**The strain along [0001] under uniaxial stress at which Mn3Ga2Co6Sn (P-3m1) reaches a target density**

The density of Mn3Ga2Co6Sn (P-3m1) is to be brought to 8.803 g/cm³, within 0.004 g/cm³, by adjusting the strain along [0001] under uniaxial stress. Each setting is calculated with CHGNet 0.3.0 using the chgnet package. Calculations are available only at the following settings: -3.6, -2.4, -1.2 and 0 %.

The first setting tried is -3.6 %, and the value there is 8.831 g/cm³. The next run uses -1.2 % and gives 8.773 g/cm³. This choice follows from the value so far being too high, since stretching a crystal usually lowers its density. A linear estimate from the last two runs puts the target at about -2.4 %. The closest setting available is -2.4 %, and it gives 8.805 g/cm³. This value is acceptable, being within the tolerance, and the search concludes with three runs in all.